Screening crystals that contain tin for a given band gap

Among 11 crystals that contain tin, we look for one with a band gap of 1.13 eV, within 0.07 eV. Each candidate is calculated in turn with LDA in Quantum ESPRESSO. A relaxation with r2SCAN preceded these calculations and fixed the structures. The candidates and their known mean atomic masses are as follows.

| candidate | structure | mean atomic mass (u) |
|---|---|---|
| SnSiO4 | Pmmm | 35.1 |
| Si6GeSn2PbC6 | Pm | 47.4 |
| Ge2SnN4 | Pm | 45.7 |
| KYSn2O6 | Amm2 | 46.1 |
| SnSe2 | Fd-3m | 92.2 |
| GeSnTeSe | R3m | 99.5 |
| CoPdSn2 | P-3m1 | 100.7 |
| BaHfSnPbO6 | P4/mmm | 73.8 |
| MnCo2Sn | Heusler | 72.9 |
| SnO2 | Pbca | 50.2 |
| Au3PdSn4 | P2/m | 146.5 |

Within crystals that contain tin, earlier results link a higher mean atomic mass to a smaller band gap in most cases. This points the search to the next candidate.

First comes SnSe2, whose band gap is 0.21 eV. Too low. The next candidate should have a lower mean atomic mass, so we take SnO2 (50.2 u). Its result is 1.19 eV. The search stops here, since this crystal meets the requirement. It took two runs.